Adjusting the strain along a shortest lattice vector under uniaxial stress to reach a target ionisation energy in Hf2TiSe6 (single layer)

The task is to find the strain along a shortest lattice vector under uniaxial stress at which Hf2TiSe6 (single layer) has an ionisation energy of 5.741 eV, within 0.002 eV. For this, calculations are made with r2SCAN in VASP. Runs are restricted to a fixed set of settings, namely -1, 0, +1 and +2 %.

The first run is made at 0 %, and a value of 5.736 eV is obtained. So far the value is too low. One run is not enough to show which way to go, so the calculation is repeated at +2 %, giving 5.747 eV. If a straight line is drawn through the last two results, the target is reached at about +0.9 %. The run is made at the nearest available setting, +1 %, and gives 5.742 eV. The required accuracy has been reached, and the search is finished with three runs.

A complete list of the runs, in the order in which they were made, is given below.

| strain (%) | ionisation energy (eV) |
|---|---|
| 0 | 5.736 |
| 2 | 5.747 |
| 1 | 5.742 |